**Tuning the mean nearest-neighbour distance of Si3Ge2SnC2 (Cm) by biaxial strain in the (010) plane**

At what biaxial strain in the (010) plane would the mean nearest-neighbour distance of Si3Ge2SnC2 (Cm) reach 2.0652 Å, within 0.0008 Å? Calculations with PET-OMAD-S in UPET were used to find out. Only a fixed set of settings was available for the simulations: -1, -0.5, 0, +0.5 and +1 %.

At +1 %, the starting point, the result was 2.0808 Å. With the current value too high, the search drew on a basic fact: stretching a crystal usually moves its atoms apart. Following it, the next run was made at 0 % and gave 2.0714 Å. According to a linear estimate from the last two points, the target lay at about -0.66 %. The run at -0.5 %, the nearest setting, gave 2.0703 Å.

The result moved toward the target without reaching it, so the search continued to -1 %, which gave 2.0651 Å. With that, the target of 2.0652 Å was met, and the search stopped. Interpolating between the runs, exactly 2.0652 Å would have been reached at about -0.990 %.